At which thickness of a film with (010) faces does the ionisation energy of GaInAsP (Pm) come to 5.22 eV, within 0.01 eV? This was answered with PBEsol calculations in Quantum ESPRESSO 7.5. Runs were possible only at 6.1, 10.2, 14.2 and 18.3 Å.

The first run, at 14.2 Å, gave 5.03 eV.

Too low, but one point did not fix the direction. A second run at 6.1 Å gave 5.22 eV. As this lay within the tolerance, the search stopped here, having used two runs.